## Searching among crystals that contain beryllium for a wanted Debye temperature

There are 15 crystals that contain beryllium to choose from. The target is a Debye temperature of 596 K, with a tolerance of 20 K. The candidates are calculated one after another with PET-MAD-S 1.6 in UPET 0.3.1.

The table below lists the mean nearest-neighbour distance of each candidate. These values come from earlier calculations.

\begin{tabular}{lr}
\hline
candidate & mean nearest-neighbour distance (Å) \\
\hline
Na2Be2SbAs (P-6m2) & 2.596 \\
Zn3Be2SeS4 (I-4m2) & 2.247 \\
Be5HgTe6 (Cm) & 2.476 \\
KBeN (Cmce) & 2.044 \\
Be4CdSe2S3 (R3m) & 2.164 \\
Be2SiSnAs4 (I-4) & 2.318 \\
BaBeS4 (P2\_1/c) & 2.312 \\
K4BeAsP (R3m) & 2.764 \\
BeAg2SnSe4 (I-42m) & 2.397 \\
BeSiN2 (Pca2\_1) & 1.702 \\
Zn2BeS3 (Imm2) & 2.185 \\
ZnBeSn2As4 (I-4) & 2.392 \\
Be2GaCuS4 (I-42m) & 2.171 \\
MgZn2BeTe4 (P3m1) & 2.594 \\
KBeSb (P6\_3/mmc) & 2.832 \\
\hline
\end{tabular}

We use a trend to guide the search. For crystals that contain beryllium, earlier results link a larger mean nearest-neighbour distance to a lower Debye temperature in most cases.

The search begins with Be2SiSnAs4. Its Debye temperature is 388 K. The last result is below the target. So I looked for a smaller mean nearest-neighbour distance. KBeN has a mean nearest-neighbour distance of 2.044 Å and gives 604 K. The result lies within the tolerance. This crystal is the answer, found after two runs.